## A crystal with a target elastic constant C44 among crystals that contain titanium

The aim is to find which of 11 crystals that contain titanium has an elastic constant C44 of 88.26 GPa, within 4.00 GPa. The elastic constant C44 is calculated for one candidate at a time, with PBE in Quantum ESPRESSO 7.5. The table below lists the volume per atom for each candidate. The values come from earlier calculations.

| candidate | volume per atom (Å³) |
|---|---|
| TiB2 (P6/mmm) | 8.550 |
| Ti2BrN (P-6m2) | 13.784 |
| TiCo2Sn (Heusler) | 14.108 |
| TiTaRu2 (Heusler) | 15.332 |
| TiMnCo2 (Heusler) | 12.450 |
| Ti3NbN4 (Pm-3m) | 9.926 |
| TiWO4 (I-4m2) | 11.172 |
| TiC (zinc blende) | 13.217 |
| TiO2 (P4_2/mnm) | 10.667 |
| Hf3TiO8 (P-43m) | 10.963 |
| TiTaCN (P4/mmm) | 10.443 |

Among crystals that contain titanium, a larger volume per atom mostly goes with a lower elastic constant C44, as earlier results show. The search uses this to choose the next candidate. The first calculation is for TiB2. It yields an elastic constant C44 of 258.68 GPa. The result is above the target. The next candidate, TiCo2Sn, has a larger volume per atom of 14.108 Å³ and gives 96.04 GPa. Since the result lies above the target, a crystal with a larger volume per atom is taken next: TiTaRu2, at 15.332 Å³, which gives 87.58 GPa. This value is within the tolerance. The search thus ends after three runs with this crystal.